Using PBE in VASP, candidates from 10 crystals that contain lithium are calculated one after another to find a volume per atom of 10.24 Å³, within 0.50 Å³. For every candidate, the known mean atomic mass is given in the following table.

```
candidate          mean atomic mass (u)
LiPS3 (P-6c2)                        27
LiBH4 (P4/mmm)                        4
Li3S2 (R-3m)                         17
Li2C (I4/mmm)                         9
Li3ScPb2 (P6/mmm)                    80
Li3ZrO (P4/mmm)                      26
LiCl (P-3m1)                         21
LiF (P-1)                            13
Li3Mg3H2 (R-3m)                      12
LiHg2 (CdI2 type)                   136
```

Guiding the choice is a trend seen in earlier results for crystals that contain lithium, where a higher mean atomic mass mostly goes with a larger volume per atom. A first calculation, for Li2C, yields a volume per atom of 8.86 Å³. The value lies below the target, so the search turns to a higher mean atomic mass and takes Li3S2, at 17 u. This gives 20.19 Å³. The last two results, joined by a straight line, point to a mean atomic mass near 10 u. Next is Li3Mg3H2, whose mean atomic mass of 12 u is closest, and it gives 17.44 Å³. After three runs, the screen ends without a match. Going by the results so far and the rule that guided the search, the wanted crystal should have a mean atomic mass between 9 u and 12 u, yet none of the untried candidates falls in that range. The closest result was that of Li2C, with 8.86 Å³.